# Finding a crystal with a set formation energy among crystals that contain lanthanum

Using RPBE in SIESTA 5.4.2, calculate the formation energy of 10 crystals that contain lanthanum one by one until one comes to -0.69 eV/atom within 0.08 eV/atom.

Mean nearest-neighbour distance for each candidate, from earlier calculations:

\begin{tabular}{lr}
\hline
candidate & mean nearest-neighbour distance (Å) \\
\hline
La2InRh2 (P4/mbm) & 2.97 \\
Sr2LaIn (Heusler) & 3.74 \\
La2CdSi (Amm2) & 3.04 \\
La3Sn2N3O4 (Immm) & 2.25 \\
LaIrSi3 (I4mm) & 2.57 \\
LaFeBiO (P4/nmm) & 2.61 \\
La2AlBiO6 (P-6m2) & 2.19 \\
SrLa2In (Heusler) & 3.64 \\
La3Si2N3O4 (Immm) & 2.13 \\
La4AsN3 (Pm-3m) & 2.82 \\
\hline
\end{tabular}

Past results for crystals that contain lanthanum: where the mean nearest-neighbour distance is larger, the formation energy is mostly higher too. Choosing candidates on that basis.

1. For La3Si2N3O4, taken first, the calculated formation energy is -2.08 eV/atom.
2. The value is too low, so the next pick has a larger mean nearest-neighbour distance. La2InRh2, with 2.97 Å, gives -0.69 eV/atom.

This is the crystal sought (target -0.69 eV/atom). Search stopped after two runs.